### Which of the crystals that contain nitrogen meets the effective hole mass requirement

We look for a crystal with an effective hole mass of 0.31 mₑ, within 0.04 mₑ, among 10 crystals that contain nitrogen. Candidates are calculated one at a time with PBE, using VASP. The table below lists the band gap of every candidate, taken from earlier calculations.

| candidate | structure | band gap (eV) |
|---|---|---|
| Cu3Ag3N2 | P-4m2 | 0.5 |
| HfSi5N8 | R-3m | 1.9 |
| Al5GaN6 | R32 | 2.8 |
| ScInN2 | C2/c | 1.5 |
| InBN2 | P-4m2 | 0.7 |
| Sc3V3N8 | P-6 | 0.6 |
| Al6Ga2P7N | Cm | 0.6 |
| Y3SiBrN4 | P-43m | 1.9 |
| Ca6BiSbN2 | Fm-3m | 0.4 |
| ScAlN2 | P-6m2 | 1.7 |

Earlier results for crystals that contain nitrogen show that those with a larger band gap mostly have a larger effective hole mass. This guides the choice of candidates.

A first calculation for Al5GaN6 gives an effective hole mass of 0.50 mₑ. The result is above the target. We therefore move to a crystal with a smaller band gap, namely HfSi5N8 (1.9 eV), which gives 0.62 mₑ. With HfSi5N8, the value moved away from the target despite the rule of thumb, so the band gap is not the whole story. The search carries on from here. Since the value is too high, the next choice is ScInN2, with a smaller band gap of 1.5 eV. The result is 0.71 mₑ. Contrary to the rule of thumb, ScInN2 moved the result further from the target. This shows that the band gap is not all that matters. We continue. Since the value is too high, the next choice is InBN2, with a smaller band gap of 0.7 eV. The result is 0.28 mₑ. With this result, the search for a crystal near 0.31 mₑ is complete.